### Picking one of the crystals that contain chlorine by its formation energy

The task is to find which of 14 crystals that contain chlorine reaches a formation energy of -1.113 eV/atom ±0.050 eV/atom. Candidates are run one by one with PET-OMat-S in UPET 0.3.1. Earlier calculations give the mean nearest-neighbour distance of each candidate:

| candidate | structure | mean nearest-neighbour distance (Å) |
|---|---|---|
| LuTaP2Cl2 | R-3m | 2.59 |
| Ni4HCl | P2/m | 1.89 |
| K3Co2Cl7 | I4/mmm | 2.65 |
| CdCl2 | rutile | 2.64 |
| CdPb2Cl6 | P-31m | 2.75 |
| BaZrPCl | R3m | 2.79 |
| Cs2LiLuCl6 | Fm-3m | 2.83 |
| Cs2SnPCl | P-6m2 | 3.15 |
| Na2MoBr3Cl3 | R3m | 2.56 |
| MnTl2CoCl6 | P-3m1 | 2.63 |
| Na3VP2Cl2 | Fmm2 | 2.44 |
| KBa2PCl2 | P-6m2 | 3.22 |
| In2Tl2IBr2Cl | P4mm | 3.27 |
| Na3In2Cl5 | C2/m | 2.87 |

Going by past results for crystals that contain chlorine, those with a larger mean nearest-neighbour distance mostly show a lower formation energy, and the candidate is chosen accordingly.

First up: BaZrPCl, giving -1.329 eV/atom. Too low. A smaller mean nearest-neighbour distance should help, so the next candidate is CdCl2, with a mean nearest-neighbour distance of 2.64 Å. It gives -1.246 eV/atom. A straight line through the last two results puts the target at a mean nearest-neighbour distance of about 2.40 Å. Closest among those left is Na3VP2Cl2 (2.44 Å), which gives -0.788 eV/atom. By a linear estimate the target needs a mean nearest-neighbour distance of about 2.58 Å. I ran LuTaP2Cl2 (2.59 Å), the nearest remaining, and got -0.597 eV/atom. That went against the rule of thumb: LuTaP2Cl2 is further from the target, so more than the mean nearest-neighbour distance matters. Since the value is too high, the next candidate is MnTl2CoCl6, whose mean nearest-neighbour distance is larger (2.63 Å). Result: -1.092 eV/atom. That is the one, so no further candidates need to be checked.